We wish to determine the biaxial strain in the (0001) plane that brings the volume per atom of SiPbP2 (P3m1) to 26.425 Å³, to within 0.100 Å³. The calculations are made in CP2K 2026.2 with optB88-vdW. It should be kept in mind that runs are possible at -4.5, -3, -1.5 and 0 % and at no other settings.

A first calculation is made at −4.5 %. The result is 25.037 Å³. The value so far is too low. We know that stretching a crystal usually gives it more volume, so the next setting to try is −1.5 %. It gives 26.492 Å³.

Since this value is close enough to the target of 26.425 Å³, the search is complete. It took two runs. An interpolation between the runs suggests that the value of exactly 26.425 Å³ corresponds to roughly −1.64 %.